**Pressure needed for a given lattice parameter c in SrSn2PbO6 (P-6m2)**

Runs with PET-OMat-S in UPET 0.3.1 are used to find the pressure at which SrSn2PbO6 (P-6m2) reaches a lattice parameter c of 5.463 Å. A deviation of up to 0.005 Å is accepted. Calculations can be done for 0, 1.5, 3 and 6 GPa and for no other setting.

The first run, at 0 GPa, gives 5.511 Å.

The value so far is too high. We know that pressure usually shortens the lattice parameters. This points to 1.5 GPa as the next setting. It gives 5.486 Å.

A straight line through the last two runs reaches the target at about 2.9 GPa. The nearest available setting is 3 GPa. It gives 5.462 Å.

The tolerance is met, so the search ends. It took three runs in total.